The pressure at which the electron mean free path at 300 K of Ti2GeC (P6_3/mmc) reaches 10.22 nm, within 0.10 nm, is sought here by calculations with PBEsol in the unnamed code. The settings considered here are restricted to 0, 3, 6, 9 and 12 GPa.

At 3 GPa, a value of 9.46 nm is obtained. Since the value is too low and the direction of change is not yet known, a second calculation is carried out at 9 GPa, yielding 10.90 nm. From a straight line through the two most recent results, the target is expected at about 6.2 GPa. The run is made at 6 GPa, the nearest available setting, and gives 10.19 nm. This lies within the tolerance, and the search was concluded after three runs.